At which biaxial strain in the (001) plane does the volume per atom of Pt3Rh (Cu3Au type) reach 14.864 Å³, within 0.020 Å³? Calculations with PBEsol in SIESTA answer this. Calculations are available only at -1.2, 0, +1.2 and +2.4 %.

Starting at 0 %, the value is 14.641 Å³. So far the result is too low, and stretching a crystal usually gives it more volume. The search therefore continues with +1.2 %, giving 14.767 Å³.

By a straight line through the last two points the target lies at about +2.1 %. The run at +2.4 %, nearest to it, gives 14.875 Å³. This meets the target of 14.864 Å³ within the tolerance after three runs.